Our aim is a minimum direct gap of 2.59 eV for ZnS (zinc blende), within 0.01 eV, by choosing the biaxial strain in the (111) plane. We find the right setting through SCAN calculations done with GPAW. The crystal structures used here had been relaxed beforehand with r2SCAN. Calculations can be run only at the settings -0.5, 0, +0.5 and +1 %.

The first run, at 0 %, gives 2.65 eV. This is too high, and a single run does not tell us which way to go, so we make a second run at −0.5 %. It gives 2.67 eV. The last step went the wrong way, so we try +1 %, on the other side. This gives 2.52 eV. If we draw a straight line through the last two results, it meets the target near +0.30 %. We therefore run at +0.5 %, the closest available setting, and obtain 2.59 eV. Since this falls within the tolerance, the search ends after four runs.